Among 14 films with (001) faces that contain oxygen, we calculate the band gap of one candidate at a time with PBEsol in Quantum ESPRESSO, looking for one within 0.2 eV of 5.5 eV.

Earlier calculations already give the mean nearest-neighbour distance of each candidate, as listed below.

\begin{tabular}{lrrr}
\hline
candidate & crystal structure & film & mean nearest-neighbour distance (Å) \\
\hline
CsReO4(001) & I4\_1/amd & 14.7 Å & 1.95 \\
CoO(001) & rock salt & 12.5 Å & 2.03 \\
Sr2PdO3(001) & Immm & 12.7 Å & 2.17 \\
Ba2PdO3(001) & Immm & 6.6 Å & 2.27 \\
MgGeO3(001) & Pnma & 7.4 Å & 1.90 \\
TiO2(001) & I4\_1/amd & 7.2 Å & 1.93 \\
BaWO4(001) & I4\_1/a & 6.3 Å & 1.93 \\
Bi2O3(001) & Pccn & 8.4 Å & 2.11 \\
CaMgO4(001) & P2\_1/c & 10.3 Å & 1.73 \\
Ti3SeO5(001) & – & 14 Å, Se at the surface & 1.88 \\
Zn2Cd3O5(001) & – & 12 Å, Zn at the surface & 2.18 \\
CO2(001) & P4\_12\_12 & 5.6 Å & 1.31 \\
NaVO3(001) & C2/c & 5.5 Å & 1.80 \\
ZrTiO4(001) & P2/c & 10.2 Å & 1.93 \\
\hline
\end{tabular}

Previous results give us a rule of thumb for films with (001) faces that contain oxygen. When their mean nearest-neighbour distance is larger, their band gap is mostly smaller, and this guides the choice. First up is Zn2Cd3O5(001), and its band gap is 0.0 eV. The value lies below the target. A crystal with a smaller mean nearest-neighbour distance should help, so CO2(001) (1.31 Å) is next, giving 5.4 eV. With this result, the search is over: this is the crystal we wanted, found after two runs.